This example shows how to search 8 crystals that contain sulfur for a density of 6.94 g/cm³, to within 0.10 g/cm³, by calculating the density of one candidate at a time with PBE in VASP 6.6.1.

The mean atomic mass is already known for all the candidates. It is listed below.

| candidate | structure | mean atomic mass (u) |
|---|---|---|
| Ge3TeSeS | Imm2 | 76.1 |
| Zr3HfS8 | Pmm2 | 59.1 |
| Hg2TeS | Imma | 140.2 |
| SnPbTeS | Pmmn | 121.4 |
| Mg2Zn3Se2S3 | R3m | 49.9 |
| IrSO | Cmmm | 80.1 |
| Cr2CuS4 | spinel | 42.3 |
| Mn2S3 | R-3c | 41.2 |

For crystals that contain sulfur, earlier results suggest that the density is mostly higher where the mean atomic mass is higher. This is our guide in choosing the next candidate. First, Mn2S3: the calculation gives 4.56 g/cm³. Since the value is too low, we look for a higher mean atomic mass. IrSO has 80.1 u, and its result is 9.44 g/cm³. A linear estimate from the last two results suggests a mean atomic mass of about 60.2 u. Among those left, Zr3HfS8 is nearest at 59.1 u. Its result is 4.73 g/cm³. A straight line through the last two results puts the target at a mean atomic mass of about 69.0 u. Of the crystals left, Ge3TeSeS comes nearest, with 76.1 u, and it gives 5.19 g/cm³. Let us take stock after four runs. The results and the rule we followed both point to mean atomic mass between 76.1 u and 80.1 u for the crystal we are looking for. Unfortunately, no untried candidate lies in that window, and so we stop. For the record, Ge3TeSeS came closest, with 5.19 g/cm³.